### Finding the biaxial strain in the (0001) plane that gives BP (wurtzite) a chosen mean nearest-neighbour distance

The aim is a mean nearest-neighbour distance of 1.9340 Å for BP (wurtzite), within 0.0030 Å, and the setting to vary is the biaxial strain in the (0001) plane. Each run is a PET-OMat-S+D3(BJ) calculation in UPET. Runs are possible at -2, -1, 0, +1 and +2 %, and at no other settings.

The first run, at +2 %, gives 1.9727 Å. I have a value that is too high. Because stretching a crystal usually moves its atoms apart, the next setting to try is +1 %, and it yields 1.9624 Å. From a straight line through the two latest points I estimate about -1.8 %. So I run at -2 %, the nearest setting available, and find 1.9184 Å. The linear estimate from the last two runs is about -0.9 %. The nearest setting I can use is -1 %, and there I obtain 1.9326 Å. That meets the target 1.9340 Å within the tolerance, and I stop.